At which biaxial strain in the (111) plane does the volume per atom of Cu3AsS4 (P-43m) reach 18.63 Å³, within 0.03 Å³? Calculations with r2SCAN+SOC in the unnamed code answer this. Only the settings 0, +1, +2 and +3 % are available for runs.

A first run at 0 % yields 18.17 Å³. It is known that stretching a crystal usually gives it more volume. As the value so far is too low, +2 % is chosen next and yields 18.62 Å³. The result lies within the tolerance of the target, and the search stops after two runs.